Search among 9 crystals that contain cadmium for one with a transverse speed of sound of 1.7 km/s, with a tolerance of 0.1 km/s. The transverse speed of sound of each candidate is calculated in turn, with PBE in the unnamed plane-wave code. For guidance, the table gives the known mean atomic mass of every candidate.

| candidate | structure | mean atomic mass (u) |
|---|---|---|
| BeCdSn2P4 | I-4 | 60 |
| MgZnCd2S3O | Pm | 53 |
| Mg3CdO4 | P2/m | 31 |
| CdZnS2 | R3m | 60 |
| ZnCdAs4 | F222 | 80 |
| CdSn3Te4 | Pm-3m | 122 |
| Cd2SnSe3 | P-3m1 | 97 |
| Ba2Cd2BiAsF2 | P4mm | 103 |
| CrAlCdS4 | Imma | 46 |

For crystals that contain cadmium, past results show a higher mean atomic mass usually together with a lower transverse speed of sound. Candidates are picked accordingly.

A first calculation on CdZnS2 returns 2.3 km/s. Too high. Next is ZnCdAs4, which has a higher mean atomic mass (80 u), giving 2.0 km/s. With the value too high, Cd2SnSe3 comes next for its higher mean atomic mass of 97 u, and it gives 2.0 km/s. The result lies above the target, so the search moves to a higher mean atomic mass. Ba2Cd2BiAsF2, at 103 u, gives 1.7 km/s. That matches the target within tolerance, and the search ends with this crystal.